### Screening crystals that contain phosphorus by effective electron mass

Among 8 crystals that contain phosphorus, we seek one whose effective electron mass is 1.3 mₑ, to within 0.1 mₑ. Runs in CP2K with LDA give the effective electron mass candidate by candidate. These calculations use structures relaxed earlier with PBE+D3(BJ).

The band gap of each candidate is known from earlier calculations and appears below.

```
candidate    structure  band gap (eV)
Si3Ge3As2P4         Cm           0.38
Al2AsPSe4S4        P-4           1.14
AlPSe2S2           P-4           1.45
B4PN3             Pmm2           0.49
AsPN2Cl4            Cm           2.65
B4PN3             Imm2           0.49
SbPN2Cl4            Cm           2.25
Al2AsPSe4S4         P2           1.14
```

Among crystals that contain phosphorus, earlier results show that a larger band gap mostly goes with a larger effective electron mass. This guides the choice.

1. The first calculation treats Si3Ge3As2P4 and yields 0.3 mₑ.
2. The result stays under the target. The next candidate, AlPSe2S2, has a larger band gap (1.45 eV) and gives 0.8 mₑ.
3. By a straight line through the last two results, the target lies near a band gap of 2.52 eV. Closest among those left is AsPN2Cl4 with 2.65 eV, and it gives 3.0 mₑ.
4. That is too high, so the next candidate has a smaller band gap: SbPN2Cl4, at 2.25 eV. It gives 1.3 mₑ.

This is the crystal sought. The search takes four runs in all.